Here the search runs over 15 crystals that contain aluminium: the aim is a net spin moment per atom of 0.59 μB, within 0.03 μB, and each candidate is calculated on its own with PBEsol in FLEUR. Before any of these values were calculated, the structures were relaxed using PBE.

Previous calculations supply the density of states near the Fermi level of all the candidates, gathered in the table below.

| candidate | DOS within 0.2 eV of the Fermi level (states/eV per atom) |
|---|---|
| Al2CoPt (P4/mmm) | 0.360 |
| Al5Co2Ir3 (C2/m) | 0.401 |
| Mn3AlC (Pm-3m) | 0.775 |
| AlCo (WC type) | 0.664 |
| AlFe (CsCl type) | 1.104 |
| AlFe3C (Pm-3m) | 0.965 |
| AlCo2Ni (P-6m2) | 1.220 |
| Mn4AlGaP4 (C2/m) | 0.884 |
| AlCoRuSn (P4mm) | 0.401 |
| AlRuBi2O6 (R3) | 0.469 |
| Al2CoRh (P4/mmm) | 0.381 |
| Al3CoAg2 (P3m1) | 0.533 |
| TiAlCoPt (Pmmm) | 0.737 |
| AlCo2Ni (Pmmm) | 1.296 |
| Ti3Al3Ru2 (Pmm2) | 0.830 |

Earlier results for crystals that contain aluminium show that those with a higher density of states near the Fermi level mostly have a larger net spin moment per atom as well, which helps to guide the choice. For Mn4AlGaP4, the first crystal calculated, the net spin moment per atom is 0.17 μB. To bring the value up, the next choice has a higher density of states near the Fermi level: AlCo2Ni (Pmmm), at 1.296 states/eV per atom, giving 0.69 μB. A straight line through the last two results puts the target at a density of states near the Fermi level of about 1.217 states/eV per atom. The nearest of the remaining candidates is AlCo2Ni (P-6m2), at 1.220 states/eV per atom, and it gives 0.85 μB. The result for AlCo2Ni (P-6m2) is further from the target than before, against the rule of thumb, which means the density of states near the Fermi level does not tell the whole story. The search goes on regardless. Since the value is above the target, a crystal with a lower density of states near the Fermi level comes next. AlFe3C, whose density of states near the Fermi level is 0.965 states/eV per atom, yields 0.60 μB. AlFe3C, at 0.60 μB, meets the target, which brings the search to an end after four runs.